Screening crystals that contain lanthanum for a specified band gap

The aim is to identify, among 10 crystals that contain lanthanum, a crystal whose band gap is 4.9 eV to within 0.2 eV. Candidates are calculated one after another with HSE03 using VASP. All calculations start from structures previously relaxed with PBE. The candidates and their known mean atomic mass are as follows.

| candidate | structure | mean atomic mass (u) |
|---|---|---|
| La2ScAlO6 | R3 | 45 |
| LaLuO3 | I4/mcm | 72 |
| La2HfPbO6 | R-3 | 76 |
| LaScO3 | P3m1 | 46 |
| LaAgSO | I-4m2 | 74 |
| LaFeS3 | cubic perovskite | 58 |
| LaAlO3 | cubic perovskite | 43 |
| LaSb | rock salt | 130 |
| La2LuAlO6 | P4/mmm | 58 |
| SrLa4HgSe8 | I-4 | 105 |

Earlier results for crystals that contain lanthanum show that those with a higher mean atomic mass mostly have a smaller band gap. This guides the choice of the next candidate.

1. SrLa4HgSe8 is taken first. Its band gap comes out as 1.0 eV.
2. Too low, so the search moves to a lower mean atomic mass. LaScO3, with 46 u, gives 4.8 eV.

The search therefore ends with this crystal, having required two runs in total.